We searched for the biaxial strain in the (001) plane that brought the band gap of AlAgTeSe (Cc) to 1.909 eV, within 0.005 eV, using HSE06@PBE calculations performed with GPAW 26.7.0. The geometries used here were taken from earlier relaxations with PBE. The grid of settings comprised -3.6, -2.4, -1.2 and 0 % only.

The first run, at -1.2 %, gave 1.938 eV.
A second run was needed to determine the direction, because the value was too high. At -2.4 % it gave 1.970 eV.
The straight line through the previous two runs crossed the target at about -0.1 %. At 0 %, the setting nearest to this, the value was 1.908 eV.
The value was within the tolerance, and the search was complete after three runs.